Our task concerns YGaN2 (P-4m2). We look for the pressure at which its density is 5.378 g/cm³, within 0.010 g/cm³. The calculations use r2SCAN and run in VASP. Keep in mind that only a few settings are available. They are 0, 2.5, 5 and 7.5 GPa.

The first run is at 0 GPa. It gives 5.288 g/cm³. The current value is too low. Here the physics helps, since pressure raises the density. The next setting is therefore 5 GPa. It gives 5.469 g/cm³. The last two runs define a straight line. That line hits the target near 2.5 GPa. We run at 2.5 GPa, the nearest setting, and obtain 5.381 g/cm³. This value lies within the tolerance. The search ends after three runs.